# Matching a target density among crystals that contain tellurium

Which of 16 crystals that contain tellurium had a density of 5.05 g/cm³, to within 0.20 g/cm³, was determined by calculating one candidate at a time with WC in Quantum ESPRESSO 7.5. The known values of mean atomic mass for the candidates were:

```
candidate,structure,mean atomic mass (u)
Cd2TeSe,P3m1,107.8
YAgTeS,Pmm2,89.1
SnTe,CsCl type,123.2
Li2Te,antifluorite,47.2
KLiHgTe2,I-4m2,100.4
ZnCdTeSe,P3m1,96.1
Cd2TeSe,R3m,107.8
MgTe,zinc blende,76.0
Cd2TeSe,P-4m2,107.8
BeTe,wurtzite,68.3
ZnTe,zinc blende,96.5
IrTe2,CdI2 type,149.1
HgTe,zinc blende,164.1
SnTe2,CdI2 type,124.6
Na2Te,P6_3/mmc,57.9
NaLiZn3Te4,P-43m,81.8
```

Among crystals that contain tellurium, a higher mean atomic mass had mostly gone with a higher density in earlier results, and the candidates were chosen accordingly. Calculation began with MgTe, whose density came out at 3.76 g/cm³. A result that low called for a higher mean atomic mass. The next candidate, KLiHgTe2, with a mean atomic mass of 100.4 u, gave 5.51 g/cm³. A linear estimate through the last two results suggested a mean atomic mass near 94.0 u. The nearest remaining candidate, ZnCdTeSe at 96.1 u, yielded 5.68 g/cm³. The result for ZnCdTeSe moved away from the target, against the rule of thumb, so the mean atomic mass was not all that counted. The search went on. A result that high called for a lower mean atomic mass. The next candidate, NaLiZn3Te4, with a mean atomic mass of 81.8 u, gave 5.01 g/cm³. This crystal met the tolerance, and the search stopped after four runs.